# Determination of the strain along [0001] under uniaxial stress that yields a target minimum direct gap in GaCuO2 (R-3m)

For GaCuO2 (R-3m), the strain along [0001] under uniaxial stress is sought at which the minimum direct gap comes to 1.868 eV, with a tolerance of 0.010 eV. The runs are MS2 calculations performed in GPAW. All values refer to crystal structures that had been relaxed with PBEsol in an earlier step. Within the present scheme, calculations are possible exclusively at 0, +1.2, +2.4 and +3.6 %.

At 0 %, the first calculation yields 2.060 eV.

The search began at an extreme of the available settings. The value obtained there was too high, which leaves only settings on one side. Of these, +2.4 % is taken next and gives 1.875 eV. Since this is within the tolerance, the search terminates here, having required two runs.